# Pressure and the median optical transition energy of Ge3PbTe4 (R3m)

At which pressure does Ge3PbTe4 (R3m) reach a median optical transition energy of 2.249 eV, to within 0.020 eV? This is settled by HSE06 calculations run in VASP 6.6.1. Only 0, 1, 2 and 3 GPa are available as settings for the runs.

At 2 GPa, the first calculation returns 2.374 eV. Above target so far. To find out which way to go, the next run is at 1 GPa and gives 2.513 eV. From the last two runs, a linear estimate gives roughly 2.9 GPa. The closest setting that can be run is 3 GPa, and it yields 2.251 eV. Close enough to 2.249 eV. Done after three runs.

Below is the full list of runs, kept in the order in which they were done.

```
pressure (GPa)  median optical transition energy (eV)
2                                               2.374
1                                               2.513
3                                               2.251
```